## Ga2Pt (antifluorite): finding the shear strain between [110] and [001] that gives the wanted mean nearest-neighbour distance

At what shear strain between [110] and [001] does the mean nearest-neighbour distance of Ga2Pt (antifluorite) reach 2.5638 Å, within 0.0005 Å? We answer this with r2SCAN calculations in the unnamed code. Only a fixed set of settings can be run: 0, +1.12, +2.25 and +3.38 %.

At 0 %, the first run gives 2.5697 Å.

Since the first setting was at the end of the list and gave a value that is too high, the remaining settings all lie on one side. We take +2.25 %. The result is 2.5635 Å. That is within the tolerance, so the search stops here.